Among 9 crystals of two elements, I looked for one with a volume per atom of 16.17 Å³ within 0.70 Å³, calculating the volume per atom with PBE in VASP for one candidate at a time.

The table below gives the known mean atomic mass of every candidate.

```json
[
  {"candidate": "Ir3O2", "structure": "P-3m1", "mean atomic mass (u)": 121.7},
  {"candidate": "Zn7O", "structure": "P-3m1", "mean atomic mass (u)": 59.2},
  {"candidate": "Na2H3", "structure": "R-3c", "mean atomic mass (u)": 9.8},
  {"candidate": "NaH", "structure": "P4/nmm", "mean atomic mass (u)": 12.0},
  {"candidate": "HfI", "structure": "WC type", "mean atomic mass (u)": 152.7},
  {"candidate": "Cu3O2", "structure": "Pm-3m", "mean atomic mass (u)": 44.5},
  {"candidate": "FeSi3", "structure": "ReO3 type", "mean atomic mass (u)": 35.0},
  {"candidate": "BiTe", "structure": "NiAs type", "mean atomic mass (u)": 168.3},
  {"candidate": "IrAs7", "structure": "P6/mmm", "mean atomic mass (u)": 89.6}
]
```

Among crystals of two elements, a higher mean atomic mass has in earlier calculations mostly gone together with a larger volume per atom, and I relied on this to choose the next candidate. I began with Cu3O2 and found a volume per atom of 11.58 Å³. With the result too low, I selected IrAs7, which has a higher mean atomic mass of 89.6 u. It yielded 31.58 Å³. A straight line through the last two results puts the target at a mean atomic mass of about 54.9 u. Of the remaining candidates, Zn7O comes closest, at 59.2 u, and it gave 14.37 Å³. After three runs, the search ends without a match. The results so far, together with the rule that guided the search, place the wanted crystal at a mean atomic mass between 59.2 u and 89.6 u, yet none of the untried candidates falls in that interval. The closest value I obtained was 14.37 Å³, for Zn7O.